The share of In replaced by Al at which the density of InAs (zinc blende) reaches 4.1 g/cm³, within 0.1 g/cm³, was determined from SevenNet-l3i5 calculations performed with SevenNet. No runs are possible at settings other than 0, 25, 50, 75 and 100 %.

A first run at 0 % gave 5.3 g/cm³. The first run sat at the edge of the available settings and exceeded the target. The search therefore moved inward to 50 %, where the result was 4.6 g/cm³. A straight line through the last two runs reaches the target at about 86 %. The nearest available setting, 75 %, gave 4.1 g/cm³. This is within the tolerance, and the search was therefore ended.